## Finding the biaxial strain in the (001) plane that gives Ti2SiGe (Pmmm) a chosen mean nearest-neighbour distance

The question is which biaxial strain in the (001) plane gives Ti2SiGe (Pmmm) a mean nearest-neighbour distance of 2.558 Å, with a tolerance of 0.008 Å. Runs with PBE in VASP 6.6.1 settle it. The calculations cover only the settings -3, -1.5, 0, +1.5 and +3 %.

We start the search at 0 %, which gives 2.634 Å. So far the value is too high. Given that stretching a crystal usually moves its atoms apart, the search turns to -1.5 %, where the calculation yields 2.595 Å. From a linear estimate through the last two points, the target lies at about -2.9 %. At -3 %, the closest available setting, the calculation gives 2.555 Å. This lies within the tolerance, and the search ends after three runs.